Calculations with PBE in VASP 6.6.1, done one candidate at a time, are used to find which of 15 crystals of space group P6/mmm has a volume per atom of 23.5 Å³ within 0.8 Å³. For every candidate the mean atomic mass is already available:

| candidate | mean atomic mass (u) |
|---|---|
| KCd2Os3 | 139.1 |
| TbBe2H2 | 35.8 |
| Sn2As2Te | 103.0 |
| WS2F | 66.7 |
| Ge2As3 | 74.0 |
| Al3Rh2 | 57.4 |
| NbRe2 | 155.1 |
| PdGe5 | 78.3 |
| BaCd3Sn2 | 118.7 |
| Be2CoO3 | 20.8 |
| TiB | 29.3 |
| Ta2AlN2 | 83.4 |
| AlAs2 | 58.9 |
| AlO2 | 19.7 |
| Zr3NbTe2 | 103.6 |

Within crystals of space group P6/mmm, earlier results link a higher mean atomic mass to a larger volume per atom in most cases, which guides the choice of candidates.

AlO2 comes first. Its volume per atom is 9.1 Å³.

Since the result falls short of the target, Zr3NbTe2 follows, its mean atomic mass being higher at 103.6 u. The result is 23.7 Å³.

The search ends here, since this crystal meets the target of 23.5 Å³.